For Ga2InAs3 (P3m1), I look for the biaxial strain in the (10-10) plane that brings the mean nearest-neighbour distance to 2.4598 Å, with a tolerance of 0.0020 Å. Each run is a PBEsol+D4 calculation in the unnamed code. The settings at which I am able to carry out runs are -0.8, 0, +0.8 and +1.6 %.

I begin at +0.8 %, which gives 2.4697 Å. My result is too high at this point. Since stretching a crystal usually moves its atoms apart, the next setting should be -0.8 %. It gives 2.4492 Å. From the last two runs, a straight line suggests about +0.03 %. I take 0 %, the nearest available setting, which gives 2.4601 Å. With this I have reached 2.4598 Å within the tolerance, after three runs in all.